The question was which of 11 crystals that contain sulfur had a minimum direct gap of 1.969 eV, within 0.050 eV. We calculated the minimum direct gap one candidate at a time, with HSE06@PBE in GPAW. The geometries came from an earlier relaxation with r2SCAN+D3(BJ).

Each candidate came with a known mean atomic mass, shown below.

| candidate | structure | mean atomic mass (u) |
|---|---|---|
| Sn3Se4S2 | P3m1 | 81.8 |
| W2TeSe2S | Cm | 114.2 |
| H2SO3 | P1 | 13.7 |
| MgIn2S4 | P6_3mc | 54.6 |
| ZrSnS4 | P-3m1 | 56.4 |
| In4Se3S | Pm | 91.0 |
| Ga3In3Se4S2 | Cm | 77.8 |
| ZrSn3S8 | P2/m | 58.7 |
| SnS2 | CdI2 type | 60.9 |
| Mo2SeS3 | Pm | 61.2 |
| GeSnS4 | I4_1/a | 53.3 |

Earlier results for crystals that contain sulfur showed a pattern. Those with a higher mean atomic mass mostly had a smaller minimum direct gap. This guided the choice. The first candidate was ZrSnS4. Its minimum direct gap came out as 2.597 eV. That was too high. So a crystal with a higher mean atomic mass came next: Mo2SeS3, with 61.2 u. It gave 2.004 eV. That result lay within the tolerance. This was the crystal looked for, found after two runs.